For SiO2 (P3_221), the pressure is sought at which the lattice parameter c equals 5.393 Å, with a tolerance of 0.005 Å. The values are obtained from calculations with BKS in LAMMPS. Results can be obtained at 0, 1.5, 3 and 4.5 GPa, and at no other settings.

The first run, at 0 GPa, gives 5.439 Å. It is known that pressure usually shortens the lattice parameters. As the value at this stage is too high, the search proceeds to 1.5 GPa, which gives 5.396 Å. The result is therefore close enough to the target of 5.393 Å, and the search ends after two runs.